Static permittivity across crystals of space group P-3m1: finding a crystal with a set value

Suppose a static permittivity of 5.5 is required, within 0.7. Which of 9 crystals of space group P-3m1 provides it? We calculate candidates one at a time, using VASP with PBEsol.

From earlier calculations we already have the band gap for every candidate:

\begin{tabular}{lr}
\hline
candidate & band gap (eV) \\
\hline
LuScO3 & 3.652 \\
Cs3As2Cl9 & 2.406 \\
Al2GaF9 & 6.165 \\
Al2InN3 & 2.479 \\
Mg4ZnCdO6 & 2.189 \\
BaSr2S3 & 2.070 \\
CsInMo2O8 & 4.162 \\
Cs2PtF6 & 2.609 \\
BaLi2S2 & 2.673 \\
\hline
\end{tabular}

To guide the choice, we use a trend from earlier results for crystals of space group P-3m1: those with a larger band gap mostly have a lower static permittivity.

For BaLi2S2, the first candidate, the result is 10.5.

To bring the value down, LuScO3 is calculated (band gap 3.652 eV, larger): 24.7.

For LuScO3, the outcome runs against the tendency, so band gap does not account for everything. The search goes on. To bring the result down, the search picks a crystal with a larger band gap: Al2GaF9 (6.165 eV). It gives 5.3.

Here we have found the crystal in question, and no further run is needed.